The task is to find, among 12 crystals of three elements, one with a formation energy of -1.64 eV/atom within 0.07 eV/atom. Candidates are calculated one by one with AM05 in SIESTA 5.4.2. The table gives the mean nearest-neighbour distance of the candidates, known from earlier calculations.

```
candidate  structure  mean nearest-neighbour distance (Å)
CaNbO3          R-3c                                2.092
MnHgS2            Cm                                2.401
Al2Cu2Ag         R3m                                2.603
SiCO4          F-43m                                1.412
Mg3Zn5O8          Pm                                1.976
Ti2TaSi2      P4/mbm                                2.494
Hg3PbS4        P-43m                                2.587
Zn2SeS         P-4m2                                2.360
Ta3NiSi4          Pm                                2.406
MgSiN2        Pna2_1                                1.834
SrCd2Sb2       P-3m1                                2.980
AlGa3O6           R3                                1.916
```

Earlier results for crystals of three elements show that those with a larger mean nearest-neighbour distance mostly have a higher formation energy. This guides the choice among the candidates.

1. The calculation for SrCd2Sb2 comes first and yields -0.50 eV/atom.
2. Too high, so the search moves to a smaller mean nearest-neighbour distance. The choice is MnHgS2, with 2.401 Å, which gives -0.33 eV/atom.
3. This goes against the rule of thumb: the value for MnHgS2 lies further from the target. Other factors besides the mean nearest-neighbour distance play a part. Since the value lies above the target, MgSiN2 is chosen next for its smaller mean nearest-neighbour distance of 1.834 Å. It yields -1.34 eV/atom.
4. To lower the result, a crystal with a smaller mean nearest-neighbour distance is taken: SiCO4 (1.412 Å). Its result is -1.65 eV/atom.

This is the crystal that was looked for, and the search stops here.